Calculations with PET-OMat-S in UPET were used to find, among 14 crystals that contain gadolinium, one whose Young's modulus is 38.9 GPa, within 5.0 GPa. One candidate was calculated at a time. For each candidate the mean nearest-neighbour distance was known beforehand from earlier calculations, as shown in the following table.

```
candidate	structure	mean nearest-neighbour distance (Å)
GdTaP2Cl2	R-3m	2.5967
Gd2O3	P-4m2	2.3154
GdYSb2	R-3m	3.1161
GdYP2	R-3m	2.8500
GdInN2	R-3m	2.4215
GdMgIr4	F-43m	2.7965
Gd3SbC	Pm-3m	2.6725
GdYPt2Bi2	R3m	2.9177
GdYN2	P4/mmm	2.4714
GdCrGe3	P6_3/mmc	2.6052
GdCoAgB2	I-4m2	2.1982
Gd2AlCo2As	P4mm	2.5956
GdY	R-3m	3.5824
Li2GdIn	Heusler	2.9958
```

The candidates were chosen with the help of earlier results for crystals that contain gadolinium, in which a larger mean nearest-neighbour distance mostly goes together with a lower Young's modulus. The search was started with GdCoAgB2, which gave 170.5 GPa. To bring the result down, Li2GdIn was taken next, as its mean nearest-neighbour distance of 2.9958 Å is larger. It gave 74.4 GPa. The result exceeded the target, and GdYSb2, whose mean nearest-neighbour distance was 3.1161 Å, was chosen for its larger mean nearest-neighbour distance. It gave 76.6 GPa. Against the rule of thumb, GdYSb2 took the result further from the target. Evidently the mean nearest-neighbour distance is not the only thing that matters, and the search went on. To bring the result down, GdY was taken next, as its mean nearest-neighbour distance of 3.5824 Å is larger. It gave 40.9 GPa. This lies within the tolerance, and the search was stopped after four runs, with this crystal as the result.